### Finding the biaxial strain in the (001) plane that gives Si3Sn2 (Cm) a desired volume per atom

The question addressed here is at which biaxial strain in the (001) plane the volume per atom of Si3Sn2 (Cm) reaches 25.6 Å³, within 0.1 Å³, and it is answered by PET-OMat-S calculations in UPET. Calculations are available only at -2, -1, 0, +1 and +2 %, so the answer can be given only in terms of these settings.

The search begins at 0 %, where the calculation yields 25.9 Å³. It is established that stretching a crystal usually gives it more volume. As the value found up to this point is too high, the search continued at -2 %, where the calculation gave 25.3 Å³.

The last two runs, joined by a straight line, suggest that the target lies at about -1.0 %. The next run therefore uses -1 %, the nearest setting available, and gives 25.6 Å³. This falls within the tolerance around the target of 25.6 Å³, so the search closes after three runs.